Target density for Cs2Pb2Br3Cl3 (Cm): search over biaxial strain in the (100) plane

For Cs2Pb2Br3Cl3 (Cm), the biaxial strain in the (100) plane giving a density of 4.67 g/cm³ within 0.01 g/cm³ is located by calculations with PET-OMAD-S+D3(BJ) in UPET 0.3.1. Calculations are available only at the following settings: -1.6, -0.8, 0, +0.8 and +1.6 %.

Run 1 is made at 0 % and gives 4.63 g/cm³. It is known that stretching a crystal usually lowers its density. As the value was too low, the search moved to −1.6 %, and the result was 4.70 g/cm³. The linear estimate from the last two runs is about −0.91 %. The run is made at −0.8 %, the nearest available setting, and gives 4.67 g/cm³. With 4.67 g/cm³ at −0.8 %, the target of 4.67 g/cm³ is met. In total, three runs were made.